At which biaxial strain in the (001) plane does the density of Mg3BN3 (P4/mmm) reach 2.824 g/cm³, within 0.007 g/cm³? This is determined by calculations with rVV10 in VASP 6.6.1. The available settings are limited to -3, -2, -1 and 0 %.

Starting at 0 %, a value of 2.734 g/cm³ is found. Because stretching a crystal usually lowers its density, and the value obtained so far is too low, the search was moved to -1 %. This run gave 2.779 g/cm³. The last two runs, joined by a straight line, put the target near -2.0 %. At -2 %, the nearest available setting, 2.825 g/cm³ is obtained. This is within the tolerance, and the search ends.